Reaching a set energy above the undeformed crystal in Nb (bcc) by adjusting the isotropic strain

This section searches for the isotropic strain at which Nb (bcc) has an energy above the undeformed crystal of 84 meV/atom, within 4 meV/atom. The runs use r2SCAN in the unnamed code. The data set covers -3, -2.5, -2, -1.5, -1 and -0.5 % and no intermediate settings.

First, at -2.5 %: 59 meV/atom. It is known that the energy rises as the crystal is deformed further. With the current value too low, the next setting is -3 %, and it gives 86 meV/atom. That result is close enough to 84 meV/atom, and the search stops after two runs.